### Adjusting the pressure to set the c-axis lattice thermal conductivity at 300 K of CaMg2Sb2 (P-3m1)

The target is a c-axis lattice thermal conductivity at 300 K of 6.1 W/(m K) for CaMg2Sb2 (P-3m1), with a tolerance of 0.2 W/(m K). We vary the pressure and calculate each setting with PBEsol in VASP. For this question the available settings are 0, 1, 2 and 3 GPa. Intermediate values cannot be run.

A first run at 0 GPa yields 4.9 W/(m K). Because the first run already sat at the end of the range and came out too low, every remaining setting lies on one side of it. We therefore continued with 1 GPa and obtained 5.8 W/(m K). The last step went the right way but not far enough, so we go on to 3 GPa. It gives 7.6 W/(m K). The runs at 1 GPa and 3 GPa fall on either side of the target. We therefore run at 2 GPa, between them, and get 6.7 W/(m K). No setting reaches the target of 6.1 W/(m K) within the tolerance. The neighbouring settings 1 GPa and 2 GPa give results on either side of it, but neither is close enough. The closest is 1 GPa, with 5.8 W/(m K). A straight line between the two results reaches the target at about 1.3 GPa.